Screening crystals of three elements for a target value of the formation energy

Among 9 crystals of three elements, one is sought whose formation energy equals −1.4650 eV/atom within 0.0700 eV/atom. The candidates are calculated one after the other with PBEsol in the unnamed plane-wave code.

Earlier calculations give the following values of mean nearest-neighbour distance for the candidates.

| candidate | structure | mean nearest-neighbour distance (Å) |
|---|---|---|
| PdSeS | Pca2_1 | 2.28 |
| Al3AsP2 | Imm2 | 2.38 |
| Sn3PbS4 | Pm-3m | 2.89 |
| LaPt2Si2 | P4/nmm | 2.61 |
| Zr3HfN4 | P-6m2 | 2.27 |
| Ti4CN2 | I-4m2 | 2.06 |
| TiTaW2 | P2/m | 2.73 |
| MnRhSb6 | C2/m | 2.58 |
| Al2SiO5 | Cmcm | 1.78 |

Since earlier results for crystals of three elements show that a larger mean nearest-neighbour distance mostly accompanies a higher formation energy, this relation serves as a guide in choosing among the candidates.

1. The first candidate is Al2SiO5, whose formation energy comes out as −2.9323 eV/atom.
2. As the value falls short of the target, the next candidate should have a larger mean nearest-neighbour distance. This is PdSeS, at 2.28 Å, which gives −0.3040 eV/atom.
3. The last two results suggest, by a linear estimate, a mean nearest-neighbour distance of about 2.06 Å. Ti4CN2 is closest among those left, at 2.06 Å. It yields −1.4387 eV/atom.

As this agrees with the target value of −1.4650 eV/atom within the tolerance, this crystal is the one sought.